## Lattice parameter a of Si7Ge (Cm) as a function of pressure

At which pressure does the lattice parameter a of Si7Ge (Cm) come to 12.815 Å, within 0.005 Å? Calculations with PET-MAD-S 1.6, performed in UPET, are used to answer this. Only the following settings can be evaluated: 0, 0.5, 1, 1.5 and 2 GPa.

The first run, at 0 GPa, gives 12.826 Å.
With the result too high, the next setting is chosen on the side indicated by physics: pressure usually shortens the lattice parameters. The run at 1 GPa returns 12.777 Å.
As the runs at 0 GPa and 1 GPa bracket the target, 0.5 GPa is tried next. It gives 12.802 Å.
No setting is found. The target of 12.815 Å falls between the results of 0 GPa and 0.5 GPa, which are adjacent settings, and neither is within the tolerance. The result for 0 GPa, 12.826 Å, is the closer of the two. Linear interpolation gives about 0.23 GPa as the setting that would meet the target.